The search covers 10 crystals of three elements, looking for a minimum direct gap of 1.287 eV within 0.300 eV. I calculated the minimum direct gap for one candidate at a time, with G0W0@PBE in VASP 6.6.1. The structures were not relaxed with the same method. That step had been done with PBEsol beforehand.

What we did know from the start is the mean atomic mass of each crystal:

```
candidate         mean atomic mass (u)
ScBN2 (P-4m2)                       21
CdZnS2 (P-4m2)                      60
LiBiO3 (R3c)                        53
Zn3CdS4 (P3m1)                      55
ScTaO4 (P2_1)                       48
NaHF2 (I4/mcm)                      15
Sr2ZnN2 (I4/mmm)                    54
MgZn3O4 (P3m1)                      36
Al4Sb3As (P-4m2)                    69
BaSrF4 (P4/nmm)                     50
```

A helpful pattern from earlier work on crystals of three elements is that those with a higher mean atomic mass mostly have a smaller minimum direct gap. We can use that to decide which candidate to try. The search begins with ScBN2. Its minimum direct gap is 1.802 eV. Too high, so the next choice is a crystal whose mean atomic mass is higher. That is MgZn3O4, at 36 u, and it comes out at 2.535 eV. This time the rule of thumb failed: MgZn3O4 ended up further from the target. Clearly there is more to it than the mean atomic mass, but the search continues. Since the value lies above the target, we move to a higher mean atomic mass and take ScTaO4, at 48 u. It yields 4.617 eV. The result for ScTaO4 moved away from the target, against the rule of thumb, so the mean atomic mass is not all that counts. The search goes on. Since the value exceeded the target, the next candidate had a higher mean atomic mass. This was CdZnS2 (60 u), which gave 2.400 eV. A linear estimate from the last two runs gives a mean atomic mass of roughly 66 u. The nearest crystal still available is Al4Sb3As (69 u), with a result of 1.489 eV. That is close enough to 1.287 eV, so the search stops with this crystal.